A screen of crystals with the wurtzite structure for a chosen minimum direct gap

We want to find which of 13 crystals with the wurtzite structure has a minimum direct gap of 4.4 eV, within 0.2 eV. We calculate the minimum direct gap for one candidate at a time with r2SCAN in Quantum ESPRESSO. We first relax all structures with PBE and then carry out the calculations on them.

The table below lists the known mean atomic mass of each candidate.

| candidate | mean atomic mass (u) |
|---|---|
| CuH | 32 |
| CdS | 72 |
| CuBr | 72 |
| AlN | 20 |
| MgS | 28 |
| BeO | 13 |
| CuI | 95 |
| MgO | 20 |
| CuCl | 49 |
| ZnO | 41 |
| LiCl | 21 |
| SiC | 20 |
| BP | 21 |

For crystals with the wurtzite structure, earlier results link a higher mean atomic mass to a smaller minimum direct gap in most cases, and this guides the choice. The search opens with BP, which gives 2.9 eV. The value falls short of the target. We therefore try BeO, which has a lower mean atomic mass of 13 u, and obtain 8.2 eV. To bring the result down, we look for a crystal with a higher mean atomic mass. AlN, at 20 u, gives 4.5 eV. This matches 4.4 eV within the tolerance, so the search ends here after three runs.